**Finding the pressure that gives AgW (CsCl type) a chosen volume per atom**

The question is which pressure brings the volume per atom of AgW (CsCl type) to 15.967 Å³, within 0.030 Å³. Runs with rev-vdW-DF2 in CP2K are used to find it. Each calculation must use one of the settings 0, 2, 4 and 8 GPa. Settings outside this list are not available.

The initial setting is 0 GPa. It gives 16.531 Å³. It is known that pressure lowers the volume per atom. With the current value too high, this fixes the side on which the next setting lies. The run at 4 GPa gave 16.225 Å³.

A linear estimate from the last two results points to about 7.4 GPa. The run at 8 GPa, the closest available setting, gives 15.950 Å³. This result lies within the tolerance, so the search ends here.

The runs described above are summarised below in chronological order.

| pressure (GPa) | volume per atom (Å³) |
|---|---|
| 0 | 16.531 |
| 4 | 16.225 |
| 8 | 15.950 |